H4CSN2 (Pnma): pressure required for a specified change in volume per atom

For H4CSN2 (Pnma), the pressure is varied until the change in volume per atom reaches −16.850 % within 0.700 %. All runs use r2SCAN+D3(BJ) in the unnamed plane-wave code. Calculations can be performed at 2, 4, 6 and 8 GPa only.

The first run, at 8 GPa, gives −24.192 %.

Only settings on one side of the first run remain, since that run sat at the end of the range and fell below the target. Running 4 GPa gives −16.955 %. With this result inside the tolerance, the workflow finishes after two runs.